The aim here is to find the shear strain between [010] and [100] at which Co2SiGe (P2_1) has a mean nearest-neighbour distance of 2.330 Å, to within 0.001 Å, using PW91 in VASP 6.6.1. The calculations are limited to a fixed set of settings, namely 0, +1.8, +3.6 and +5.4 %.

At +1.8 %, the starting point, the result is 2.337 Å.
The result lies above the target. To learn which way to go, we add a run at +5.4 %, which gives 2.325 Å.
From a linear estimate based on the last two runs, the target lies at about +3.9 %. Running at +3.6 %, the nearest available setting, yields 2.331 Å.
This meets the tolerance, and the search ends here, having taken three runs in total.

The table below lists all of these runs in the order in which they were made.

```
strain (%)  mean nearest-neighbour distance (Å)
1.8                                       2.337
5.4                                       2.325
3.6                                       2.331
```